Selecting among crystals of space group R3m by band gap

Which of 13 crystals of space group R3m has a band gap of 1.34 eV, within 0.10 eV? The band gap is calculated with r2SCAN in GPAW, one candidate at a time. All calculations use crystal structures relaxed previously with PBE. Below, each candidate is listed with its known mean atomic mass.

\begin{tabular}{lr}
\hline
candidate & mean atomic mass (u) \\
\hline
Hf3TaNbMn & 144.0 \\
AgInTe2 & 119.5 \\
In2AsP & 83.9 \\
Ga2AsP & 61.3 \\
PbTiO3 & 60.6 \\
MgGeAsP & 50.7 \\
ZnGeN2 & 41.5 \\
SrTiO3 & 36.7 \\
AgPb4Se4S4 & 106.2 \\
Al2AsP & 40.0 \\
ZnCdSe2 & 83.9 \\
ZnAlInO4 & 38.7 \\
HfCoSi2Ge2 & 73.1 \\
\hline
\end{tabular}

Among crystals of space group R3m, a higher mean atomic mass has mostly gone with a smaller band gap in earlier results. The search uses this to pick the next candidate.

A first calculation for PbTiO3 yields 2.70 eV.

Since the value is above the target, AgPb4Se4S4 is chosen for its higher mean atomic mass of 106.2 u. Its result is 0.00 eV.

Too low, so the search moves to a lower mean atomic mass. Ga2AsP, with 61.3 u, gives 1.23 eV.

Over three runs, no crystal with the wanted mean atomic mass was found. The rule guiding the search, together with the results, puts this value between 60.6 u and 61.3 u. None of the untried candidates lies in that interval. Ga2AsP came closest, at 1.23 eV.